Finding the biaxial strain in the (001) plane that gives Zr3HfO8 (Amm2) a chosen band gap

This search looks for the biaxial strain in the (001) plane that gives Zr3HfO8 (Amm2) a band gap of 6.26 eV. The tolerance is 0.01 eV. Each run uses HSE06@PBE in GPAW 26.7.0. All structures had first been relaxed with PBE. Only -3, -2, -1 and 0 % can be used. Other settings are not available for runs.

At 0 %, the first calculation gives 6.17 eV. Run one sat at the edge of the available settings. It came out too low. The remaining candidates all lie on one side. Next is −1 %. Its value is 6.26 eV. This lies within the tolerance. The search took two runs.